The question considered here is which of 10 crystals of four elements reaches an elastic constant C11 of 70.75 GPa to within 7.00 GPa. Calculations in SevenNet 0.13.0 with SevenNet-l3i5 address it, candidate by candidate.

The mean nearest-neighbour distance of each candidate is known from earlier calculations and is listed in the following table.

```
candidate            mean nearest-neighbour distance (Å)
Zr3Cu3AuPb2 (P-62m)                               2.6689
LaTa2AgO7 (P4/mmm)                                2.1196
LiNiBrO6 (P312)                                   1.8674
Ba2TiWO6 (P4/mmm)                                 2.1877
TaNb2CN2 (P-6m2)                                  2.2496
Fe2RuBiO6 (R3)                                    2.0527
CdHg2Te2Se (I-4m2)                                2.8092
BaHfFe2O6 (R3)                                    2.0585
Sr2NiCuSb2 (P-6m2)                                2.8479
Zn2AgAuPd2 (P-6m2)                                2.6391
```

Among crystals of four elements, a larger mean nearest-neighbour distance has generally been found to accompany a lower elastic constant C11 in earlier results. The selection of candidates is guided accordingly.

The calculation for LaTa2AgO7, taken first, gives 251.09 GPa. Since the result exceeds the target, the next candidate is chosen with a larger mean nearest-neighbour distance. This is Zn2AgAuPd2, with a mean nearest-neighbour distance of 2.6391 Å, and its calculation yields 139.26 GPa. The result is above the target, which points to a crystal with a larger mean nearest-neighbour distance. For CdHg2Te2Se, with a mean nearest-neighbour distance of 2.8092 Å, the value obtained is 58.47 GPa. Since the result falls short of the target, the next candidate is chosen with a smaller mean nearest-neighbour distance. This is Zr3Cu3AuPb2, with a mean nearest-neighbour distance of 2.6689 Å, and its calculation yields 114.66 GPa. The guiding rule, applied to the results gathered so far, confines the mean nearest-neighbour distance of the wanted crystal to the range from 2.6689 Å to 2.8092 Å. No candidate that remains untried lies in that range, and the search accordingly concludes after four runs. Of the crystals examined, CdHg2Te2Se came closest, with 58.47 GPa.